## Screening crystals of two elements for a given refractive index

Among 12 crystals of two elements, one is sought whose refractive index equals 2.479 within 0.050. Each candidate is calculated in turn with PBEsol in Quantum ESPRESSO. Before these calculations, the structures had been relaxed with PBE. The following table summarizes the minimum direct gap of the candidates, as obtained in earlier calculations.

| candidate | minimum direct gap (eV) |
|---|---|
| BeF2 (rutile) | 8.551 |
| LiI (wurtzite) | 4.215 |
| BeF2 (P3_121) | 8.385 |
| SiO2 (P3_121) | 5.900 |
| NaF (rock salt) | 5.955 |
| SiC2 (P3m1) | 2.888 |
| TiO2 (P6_222) | 3.396 |
| AlAs (zinc blende) | 1.655 |
| SnO2 (Fd-3m) | 1.330 |
| HfO2 (I4_1/amd) | 4.718 |
| ZrO2 (P4_2/nmc) | 4.072 |
| Li2S (antifluorite) | 4.025 |

The choice is guided by earlier results for crystals of two elements, in which a larger minimum direct gap was mostly accompanied by a lower refractive index. The search begins with SiO2, and the calculation gives 1.564. Since the result is below the target, a crystal with a smaller minimum direct gap is chosen next. This is AlAs, whose minimum direct gap is 1.655 eV, and its result is 3.128. A straight line through the last two results places the target at a minimum direct gap of about 3.417 eV. Of the remaining candidates, TiO2 comes nearest, with 3.396 eV, and it gives 1.914. Drawing a straight line through the two most recent results points to a minimum direct gap near 2.586 eV. Among the crystals left, SiC2, at 2.888 eV, is nearest, and its result is 2.668. The interval from 2.888 eV to 3.396 eV is where, according to the results and the guiding rule, the minimum direct gap of the wanted crystal should lie. None of the candidates not yet computed falls inside it, and the search therefore ended without a result. Its closest approach was SiC2, at 2.668.